Which of 12 crystals that contain yttrium has a maximum zone-centre phonon frequency without LO shift of 428.6 cm⁻¹, within 20.0 cm⁻¹? Candidates are calculated one by one with LDA in CP2K. Volume per atom of the candidates, from earlier calculations:

| candidate | structure | volume per atom (Å³) |
|---|---|---|
| YAl2N3 | P3m1 | 12.4 |
| YSi2 | P6/mmm | 18.1 |
| YGaGe2Te5 | R3m | 27.8 |
| YGaN2 | I4_1/amd | 12.0 |
| Y2InN3 | I4/mmm | 13.5 |
| YScN2 | P-4m2 | 15.5 |
| RbYS2 | R-3m | 25.4 |
| YHg | CsCl type | 23.6 |
| YAlO3 | R-3c | 9.7 |
| Y2ScAlO6 | R-3 | 10.9 |
| Y2BiO2 | I4/mmm | 19.0 |
| YInP2 | P4/mmm | 21.2 |

For crystals that contain yttrium, a larger volume per atom has mostly gone with a lower maximum zone-centre phonon frequency without LO shift in earlier results. That trend steers the selection.

Starting point Y2InN3, result 578.9 cm⁻¹.

Result too high. Next candidate YSi2, volume per atom 18.1 Å³, larger than before. Result 428.5 cm⁻¹.

YSi2 meets the target with 428.5 cm⁻¹, after two runs.